**Crystals that contain yttrium: screening by Debye temperature**

Which of 9 crystals that contain yttrium has a Debye temperature of 203.99 K, within 20.00 K? To answer this, the Debye temperature is computed for each candidate in turn, with PBEsol in Quantum ESPRESSO.

Known values of the mean atomic mass for all candidates are given in the table.

\begin{tabular}{lrr}
\hline
candidate & structure & mean atomic mass (u) \\
\hline
Y3Zn2Tl & P-3m1 & 100 \\
YScN2 & P4/nmm & 40 \\
Y2SbP & P4/mmm & 83 \\
YPb3 & Cu3Au type & 178 \\
YRh3C & Pm-3m & 82 \\
YPd2Pb & Heusler & 127 \\
YSc2N3 & Immm & 37 \\
YNbO4 & P2/c & 41 \\
YGa2 & P6/mmm & 76 \\
\hline
\end{tabular}

Earlier results for crystals that contain yttrium show that a higher mean atomic mass mostly goes with a lower Debye temperature. This tendency guided the choice of candidates.

Y2SbP is calculated first and gives 332.02 K. This result is too high, so a crystal with a higher mean atomic mass is taken next: Y3Zn2Tl, with 100 u. It gives 258.46 K. A linear estimate from the last two results places the target near a mean atomic mass of 113 u. The closest remaining candidate is YPd2Pb (127 u), which gives 194.12 K. Its value lies within the tolerance, and it is thus the crystal sought.